We look for a crystal among 8 crystals of space group P-4m2 whose Young's modulus is 255.1 GPa, to within 2.0 GPa. Each candidate is calculated in turn with PET-OMat-S, using UPET. Earlier calculations provide the mean nearest-neighbour distance for every candidate, as summarised below.

| candidate | mean nearest-neighbour distance (Å) |
|---|---|
| TiNbAl2Co4 | 2.5174 |
| MgZnTe2 | 2.7249 |
| HfSnS4 | 2.5118 |
| SiGe2Pb | 2.5450 |
| In2SbAs | 2.7488 |
| ZrSnS4 | 2.5274 |
| SnC3 | 1.8058 |
| TiSnS4 | 2.4609 |

Since earlier results for crystals of space group P-4m2 show that a larger mean nearest-neighbour distance mostly goes with a lower Young's modulus, the mean nearest-neighbour distance serves as a guide in this search.

For SiGe2Pb, the first crystal calculated, the result is 62.6 GPa.

The result lies below the target. We therefore move to a smaller mean nearest-neighbour distance and calculate SnC3 (1.8058 Å), which yields 253.9 GPa.

It matches the target of 255.1 GPa within the tolerance, and the search stops after two runs.